For AlGa5N6 (P3m1), the biaxial strain in the (0001) plane yielding a band gap of 2.149 eV to within 0.020 eV is sought. PBEsol calculations with VASP are used for this purpose. The accessible settings were limited to -2.4, -1.2, 0, +1.2 and +2.4 %, and no intermediate values were considered.

At +2.4 %, a value of 1.891 eV is obtained. The value from the first run at an extreme setting was found to be too low, which left settings on one side only. 0 % was taken next and gave 2.139 eV. The result falls within the tolerance, and the search was terminated at this point.